Finding the share of Ga replaced by Al that gives Ga6SbAs3P2 (Cm) a chosen mean nearest-neighbour distance

We want to find the share of Ga replaced by Al at which Ga6SbAs3P2 (Cm) has a mean nearest-neighbour distance of 2.47 Å, with a tolerance of 0.01 Å. To do this, we run GFN1-xTB calculations in tblite at several settings. The available settings are 0, 33.3, 50, 83.3 and 100 %. Any answer therefore has to be one of these values.

At 33.3 %, the starting point, the calculation yields 2.44 Å. The value is too low so far. Since one result says nothing about the direction, we try a second setting, 0 %, and obtain 2.47 Å. That is close enough to the target of 2.47 Å, and no further runs were needed. In total the search took two runs.